**Which pressure gives Au2Bi (P6_3/mmc) the wanted lattice parameter a**

The question for Au2Bi (P6_3/mmc) is which pressure gives a lattice parameter a of 5.0861 Å within 0.0020 Å. Runs with PBE+D3 in VASP settle it. We can run the calculation at 0, 0.5, 1 and 1.5 GPa, but not at any other setting.

Starting from 0 GPa, the calculation returns 5.1181 Å.

The current result is too high, and pressure usually shortens the lattice parameters. The search accordingly continues with 0.5 GPa and obtains 5.1075 Å.

A linear estimate from the last two runs puts the target near 1.51 GPa. We run at 1.5 GPa, the closest available setting, and obtain 5.0868 Å.

With this, the target is met and the search is complete.